Strain along [1-100] under uniaxial stress as a means of fixing the density of YScAlN3 (P3m1)

The question is at which strain along [1-100] under uniaxial stress the density of YScAlN3 (P3m1) comes to 5.068 g/cm³ to within 0.006 g/cm³. It is answered by calculations with PET-OMAD-S in UPET. Calculations can be carried out at the following settings only: -2.4, -1.2, 0, +1.2 and +2.4 %.

At 0 % the first result is 5.010 g/cm³. The current result is too low. It is known that stretching a crystal usually lowers its density, so the search moves to −2.4 %, where the value is 5.070 g/cm³. With this result inside the tolerance, the search is concluded. Interpolation between runs: exactly 5.068 g/cm³ at about −2.32 %.